We want the volume per atom of Al5Cu3AgAu (Cm) to come to 15.45 Å³, give or take 0.03 Å³, and we look for the biaxial strain in the (100) plane that does this. Each run is a PBE calculation in GPAW. Our choice is restricted to -3, -2, -1 and 0 %, because these are the only settings at which a run can be done.

The starting run at 0 % comes out at 15.62 Å³. At this point the value is too high. Recall that stretching a crystal usually gives it more volume. Following this, we move to -1 %, which gives 15.43 Å³. This is close enough to 15.45 Å³, so the search is complete after two runs. To hit 15.45 Å³ exactly, interpolation between the runs suggests about -0.89 %.